Which of the crystals that contain boron has the required formation energy

Our task is to find, among 9 crystals that contain boron, a crystal whose formation energy equals -0.338 eV/atom within 0.040 eV/atom. Calculations with r2SCAN+D3(BJ) in VASP are carried out for one candidate at a time. The volume per atom of each candidate is known from earlier calculations and is listed in the following table.

| candidate | volume per atom (Å³) |
|---|---|
| AlIn2B3N6 (P3m1) | 10.819 |
| Al3B5As8 (P3m1) | 16.764 |
| GaB3As2N2 (Imm2) | 15.505 |
| AlB5P3N3 (P3m1) | 9.549 |
| InBN2 (Pmm2) | 13.453 |
| B2PN (Cm) | 9.595 |
| AlB3N4 (C2/m) | 9.788 |
| B2PN (Cmm2) | 12.861 |
| B4PN3 (R-3m) | 11.086 |

For crystals that contain boron, earlier results indicate that the formation energy is mostly higher where the volume per atom is larger. The choice of candidate is guided accordingly.

The first calculation, for GaB3As2N2, yields a formation energy of 0.093 eV/atom. The value lies above the target, which points to a crystal with a smaller volume per atom. For B2PN (Cmm2), with 12.861 Å³, the result is -0.321 eV/atom. The value is within the tolerance of the target, and this crystal is the one sought.